For CdS (zinc blende), runs with PBEsol in VASP search for the pressure that brings the Young's modulus to 40.5 GPa, within 0.6 GPa. Sampling is restricted to 0, 2, 4 and 6 GPa, with nothing in between.

The search begins at 2 GPa, with a result of 44.8 GPa.

Since the value is too high and a single run cannot tell the direction, 4 GPa is tried next, giving 40.4 GPa.

The target of 40.5 GPa is met within the tolerance, and the search is complete after two runs.

Exactly 40.5 GPa would correspond, by interpolation, to about 3.95 GPa.